The question is at which pressure the volume per atom of GaBP2 (P-4m2) reaches 14.55 Å³, within 0.10 Å³. Calculations with PBEsol+D3(BJ) in SIESTA 5.4.2 provide the answer. Only the settings 0, 5, 10, 15 and 20 GPa can be examined, as the runs are restricted to these values.

The value obtained at 0 GPa, the starting point, is 15.39 Å³. It is known that pressure lowers the volume per atom. As the result so far was too high, the search continued with 5 GPa, yielding 14.81 Å³. The previous step fell short of the target, so the setting was taken further, to 10 GPa, where the value is 14.31 Å³. Although the target of 14.55 Å³ lies between the values obtained at the neighbouring settings 5 GPa and 10 GPa, neither value is within the tolerance, so the search found no setting. The nearest result, 14.31 Å³, belongs to 10 GPa, and interpolating along a straight line gives about 7.6 GPa as the point where the target would be reached.